At which pressure does the band gap of Sc2AlInN4 (Pmmm) reach 1.912 eV, within 0.005 eV? Calculations with HSE06 in VASP 6.6.1 answer this. All calculations start from crystal structures that PBEsol has already relaxed. Only the settings 0, 5, 10, 15 and 20 GPa are available for calculation.

The first run, at 5 GPa, gives 1.986 eV. This exceeds the target. A second setting, 15 GPa, tells us more: it gives 1.937 eV. Drawing a straight line through the two latest points puts the target near 20.1 GPa. At 20 GPa, the nearest setting we can use, the value is 1.910 eV. This one is within the tolerance, and the search finishes.

For reference, the table gathers all of these runs in the order they happened.

| pressure (GPa) | band gap (eV) |
|---|---|
| 5 | 1.986 |
| 15 | 1.937 |
| 20 | 1.910 |